## Finding the biaxial strain in the (0001) plane that gives GeSnSe3S (P3m1) the right volume per atom

To settle which biaxial strain in the (0001) plane yields a volume per atom of 23.40 Å³ for GeSnSe3S (P3m1), within 0.05 Å³, a series of r2SCAN+D3(BJ) calculations was run in VASP. Because runs can only be performed at -2.4, -1.6, -0.8 and 0 %, the question comes down to choosing among these settings.

Starting at 0 %, the calculation returns 23.75 Å³. It is known that stretching a crystal usually gives it more volume. Since the value found so far is too high, the search shifts accordingly to -1.6 %, where the result is 23.28 Å³. Since the results at -1.6 % and 0 % bracket the target, the search moves to -0.8 %, in between them, and obtains 23.53 Å³. In the end no setting hits the mark. The neighbouring settings -1.6 % and -0.8 % give results that bracket the target of 23.40 Å³, yet neither falls within the tolerance. The closer of the two is -1.6 %, at 23.28 Å³, and a straight line between the two results would reach the target at roughly -1.22 %.